**Finding the pressure that gives TaCr2WP4 (Amm2) a target mean nearest-neighbour distance**

For TaCr2WP4 (Amm2), the mean nearest-neighbour distance should come to 2.341 Å, within 0.001 Å. Calculations with PBEsol in VASP determine the pressure needed. Calculations are available only at the following settings: 0, 3, 6 and 9 GPa.

At 0 GPa, the result is 2.361 Å.

So far the result is too high. It is known that pressure usually brings the atoms closer together. The search therefore continues with 6 GPa and obtains 2.341 Å.

That falls within the tolerance, which ends the search. It took two runs in total.